Worked example: searching crystals that contain scandium for a given effective electron mass

The task is to find, among 12 crystals that contain scandium, a crystal whose effective electron mass is 1.511 mₑ within 0.050 mₑ. Each candidate is computed in turn with PBEsol in SIESTA. All geometries come from an earlier relaxation with LDA. Earlier calculations give the following values of minimum direct gap for the candidates.

| candidate | structure | minimum direct gap (eV) |
|---|---|---|
| Y6ScInN8 | C2/m | 0.63 |
| LaYSc2O6 | P-3m1 | 3.25 |
| YScTa2O8 | P2 | 4.20 |
| Y2ScInN4 | R-3m | 1.40 |
| La2YScO6 | P4/mmm | 1.75 |
| ScIn3O6 | R3 | 2.37 |
| Sc3AlInN5 | R3m | 1.57 |
| LaYSc2O6 | Cm | 3.36 |
| ScTaSi2O8 | I-4m2 | 3.96 |
| ScInN2 | P3m1 | 1.23 |
| ScZnInO4 | R3m | 2.00 |
| Sc2GaInO6 | P-3m1 | 2.28 |

Among crystals that contain scandium, earlier results show that the effective electron mass is mostly larger where the minimum direct gap is larger. This rule guides the search.

A first calculation on La2YScO6 returns 0.713 mₑ.

As the value falls short of the target, the next candidate should have a larger minimum direct gap. This is LaYSc2O6 (P-3m1), at 3.25 eV, which gives 0.927 mₑ.

To bring the value up, the next candidate has a larger minimum direct gap: YScTa2O8 (4.20 eV). It returns 2.610 mₑ.

A straight line through the last two results puts the target at a minimum direct gap of about 3.58 eV. Of the remaining candidates, LaYSc2O6 (Cm) (3.36 eV) comes nearest and gives 1.354 mₑ.

Too low, then. Next is ScTaSi2O8, whose minimum direct gap of 3.96 eV is larger, and it yields 1.545 mₑ.

With this crystal the search ends after five runs.